Which of the 12 films with (100) faces has an ionisation energy of 6.683 eV, give or take 0.200 eV? I checked one candidate at a time with r2SCAN calculations in GPAW 26.7.0. Earlier calculations already give the band gap of every candidate, listed below.

| candidate | crystal structure | film | band gap (eV) |
|---|---|---|---|
| Si5Ge(100) | Imm2 | 3.9 Å, H-capped | 2.346 |
| HfGeO4(100) | Cmmm | 6.5 Å | 2.272 |
| Zn2CdS3(100) | Cmc2_1 | 5.9 Å | 3.087 |
| AlGa2As3(100) | Imm2 | 6.0 Å | 0.594 |
| CdPb2S3(100) | Immm | 4.0 Å | 2.218 |
| NaCuSe(100) | P4/nmm | 4.0 Å | 0.346 |
| Cs2S3(100) | Cmc2_1 | 15.1 Å | 1.736 |
| KCdSb(100) | P4/nmm | 4.8 Å | 0.905 |
| SrZrO3(100) | Pnma | 8.7 Å | 4.069 |
| RbO(100) | Immm | 12.5 Å | 1.479 |
| NbVBi2O8(100) | I-4m2 | 11.1 Å | 2.839 |
| PbHBrO(100) | Pnma | 7.3 Å | 3.308 |

For films with (100) faces, previous results suggest that the band gap and the ionisation energy mostly rise together. Candidates with a larger band gap should therefore have a higher ionisation energy, and I chose on that basis.

First up was Cs2S3(100), with a result of 4.273 eV. To bring the value up, I chose Zn2CdS3(100), with a larger band gap of 3.087 eV, and it gave 6.660 eV. That puts it within the tolerance, so I stopped the search with this crystal.